**A search of crystals of space group P4/mmm that contain chlorine for a given refractive index**

Which of 10 crystals of space group P4/mmm that contain chlorine reaches a refractive index of 1.871, within 0.020? Candidates are calculated one after another with PBE in VASP.

The band gap of each candidate is known from earlier calculations and is listed below.

| candidate | band gap (eV) |
|---|---|
| Li2ICl | 4.6 |
| K2PtCl4 | 1.8 |
| Li2ClF | 6.6 |
| Li2BrCl | 5.5 |
| Ca6BiPCl6 | 1.7 |
| K2ClF | 5.0 |
| Ca6SbPCl6 | 1.8 |
| CsCaBrCl2 | 4.9 |
| Ca6AsPCl6 | 1.8 |
| NaLiCl2 | 5.4 |

Among crystals of space group P4/mmm that contain chlorine, a larger band gap has mostly gone with a lower refractive index in earlier results. The search uses this to choose candidates.

The first candidate is Li2ClF, with a refractive index of 1.593. To raise the value, Li2ICl (band gap 4.6 eV, so smaller) is tried: 1.869. The target is met within the tolerance, and this crystal ends the search.